This search sought the strain along [001] under uniaxial stress giving Mg2SeS (P-4m2) a volume per atom of 24.03 Å³, within 0.01 Å³. All runs used LDA with SIESTA. Runs were possible only at -1.6, -0.8, 0, +0.8 and +1.6 %.

A first calculation at 0 % returned 24.10 Å³. The value so far was too high. Since stretching a crystal usually gives it more volume, the next run used -1.6 %, which gave 24.03 Å³. As this lay within the tolerance, the search stopped here, having used two runs.